Share of Ge replaced by C needed to reach a target lattice parameter a for Ge (diamond)

For Ge (diamond), runs with PBE in GPAW search for the share of Ge replaced by C that brings the lattice parameter a to 4.6041 Å, within 0.1000 Å. At settings other than 0, 12.5, 50 and 100 %, no runs can be done.

Starting at 100 % yields 3.5680 Å.

A first run at the outermost setting fell short, giving a value that was too low. Settings on the opposite side are all that remain. At 12.5 %, the result is 5.4851 Å.

A straight line through the last two runs reaches the target at about 53 %. The nearest available setting, 50 %, gives 4.6163 Å.

The target of 4.6041 Å is met within the tolerance, and the search is complete after three runs.

Each run named in the text is listed here, earliest first.

<table>
<tr><th>share replaced (%)</th><th>a (Å)</th></tr>
<tr><td>100</td><td>3.5680</td></tr>
<tr><td>12.5</td><td>5.4851</td></tr>
<tr><td>50</td><td>4.6163</td></tr>
</table>